# Matching a target mean nearest-neighbour distance within a set of crystals that contain bismuth

The aim of this numerical experiment is to find, among 13 crystals that contain bismuth, one whose mean nearest-neighbour distance is 2.069 Å within 0.050 Å. The mean nearest-neighbour distance is calculated with PBEsol in the unnamed plane-wave code, one candidate at a time.

For every candidate the mean atomic mass is known in advance, and it is given in the table below.

| candidate | structure | mean atomic mass (u) |
|---|---|---|
| InNi2Bi | P4mm | 110.3 |
| Ge2BiSbTeSe4 | Cm | 102.2 |
| BiSb3Te5Se | Cm | 129.1 |
| V2Fe2BiAs | P-4m2 | 82.9 |
| AuBi4 | Ccce | 206.6 |
| Ba3Na3Bi2P | P-6 | 103.3 |
| InBiS2 | P-6m2 | 97.0 |
| Li4TaV2BiO12 | R3 | 35.6 |
| Ba2SrCaAg4Bi4 | C2/m | 139.1 |
| Sn2Bi2O7 | Fd-3m | 69.8 |
| In2Co3Pd3Bi2 | Pmm2 | 114.4 |
| K3Na3Bi2 | P-6m2 | 75.5 |
| ScGeBiTe2S2 | Imm2 | 92.3 |

For crystals that contain bismuth, earlier results indicate that a higher mean atomic mass mostly comes with a larger mean nearest-neighbour distance, so the next candidate is picked accordingly.

1. As the first candidate we take In2Co3Pd3Bi2. Its mean nearest-neighbour distance comes out at 2.528 Å.
2. To bring the value down toward the target, a crystal with a lower mean atomic mass is chosen next: Sn2Bi2O7, at 69.8 u, which gives 2.134 Å.
3. The result is above the target, so we continue with Li4TaV2BiO12, a candidate with a lower mean atomic mass (35.6 u), and obtain 1.867 Å.

With the target set at 2.069 Å, the computed values and the rule behind the search indicate that the crystal sought should have a mean atomic mass somewhere between 35.6 u and 69.8 u. None of the untried candidates lies in that range, so the search ends after three runs. The result that came nearest was 2.134 Å, obtained for Sn2Bi2O7.